We look for the strain along [110] under uniaxial stress that brings the transverse strain of BP (zinc blende) to -0.236 % within 0.020 %, calculating with PBEsol in VASP. Calculations are available only at the following settings: -2, -1, +1 and +2 %.

We begin at +1 %, which yields -0.123 %. The present result is too high, and a crystal that is stretched in one direction usually shrinks across it. This points to +2 % as the next setting. There the value comes out at -0.247 %.

That is within the tolerance, and no further run is needed. An exact value of -0.236 % would, by interpolation, lie at about +1.91 %.